### Screening crystals of space group Cm that contain sulfur by minimum direct gap

Using VASP with rSCAN, we calculate the minimum direct gap of 8 crystals of space group Cm that contain sulfur, one at a time, looking for a value of 1.5 eV within 0.1 eV. Each crystal structure was first relaxed with PBE, and the calculations were then performed on the relaxed structures. For every candidate, the mean atomic mass is already known and is given in the following table.

| candidate | mean atomic mass (u) |
|---|---|
| Pt2Sn2SeS7 | 77.58 |
| CdPbSeS | 107.66 |
| Hf2Pt2SeS7 | 87.54 |
| MgZn5S6 | 45.30 |
| GeSnTeS | 87.75 |
| AlGa2InS6 | 47.36 |
| ZnCdSeS | 72.21 |
| Cd4HgTe3S2 | 109.71 |

Earlier results for crystals of space group Cm that contain sulfur show that those with a higher mean atomic mass mostly have a smaller minimum direct gap, and we use this to guide the choice.

1. Our first candidate, MgZn5S6, gives 2.7 eV.
2. To bring the value down, we pick a crystal with a higher mean atomic mass: Hf2Pt2SeS7, at 87.54 u. This gives 1.0 eV.
3. A linear estimate from the last two results suggests a mean atomic mass of about 75.12 u. Among those left, Pt2Sn2SeS7 is nearest, with 77.58 u. Its result is 1.3 eV.
4. From a straight line through the two most recent results, we need a mean atomic mass of about 70.94 u. ZnCdSeS, with 72.21 u, is the closest of the remaining candidates and gives 1.5 eV.

That is within the tolerance, so the search ends here after four runs.